## Adjusting share of Si replaced by Ge to reach a set lattice parameter a for Si3N4 (P6_3/m)

Search over the share of Si replaced by Ge for Si3N4 (P6_3/m), target lattice parameter a 7.6268 Å, tolerance 0.0200 Å. Method PBEsol, program VASP 6.6.1. The calculations can be done at 0, 33.3, 50, 83.3 and 100 % and at no other settings.

Starting at 50 %, the result is 7.8532 Å.
The value is above the target, and the direction is not yet known. Second run at 0 % gives 7.6270 Å.
That meets the target 7.6268 Å within tolerance. Search stopped after two runs.